The target was a band gap of 2.04 eV, within 0.02 eV, and the candidates were 8 crystals that contain selenium. I calculated them one at a time with PBE0 in PySCF. The crystal structures had been relaxed with r2SCAN+rVV10 before these calculations. I already had the mean atomic mass for all candidates:

| candidate | structure | mean atomic mass (u) |
|---|---|---|
| GeSe | Pnma | 75.8 |
| Ge5Sn3Se8 | Cm | 84.4 |
| Sn4Se3S | Pm | 93.0 |
| CdPbSeS | R3m | 107.7 |
| SnSe | Pnma | 98.8 |
| Ge4Se3S | Pm | 69.9 |
| Ge7SnSe8 | Cm | 78.7 |
| GeSn3Se4 | Cmc2_1 | 93.1 |

For crystals that contain selenium, a higher mean atomic mass had mostly gone with a smaller band gap in earlier results. I chose candidates with that in mind. The search began with Sn4Se3S, for which I got 1.72 eV. Since the value was too low, I went for GeSe, with a lower mean atomic mass of 75.8 u. It came out at 2.16 eV. From a linear estimate based on the last two results, the target corresponded to a mean atomic mass of roughly 80.5 u. The closest remaining candidate was Ge7SnSe8, at 78.7 u, which gave 2.14 eV. Too high, so I moved to a higher mean atomic mass and tried Ge5Sn3Se8, whose mean atomic mass is 84.4 u. The result was 2.03 eV. Since that was close enough to 2.04 eV, this crystal was the one sought.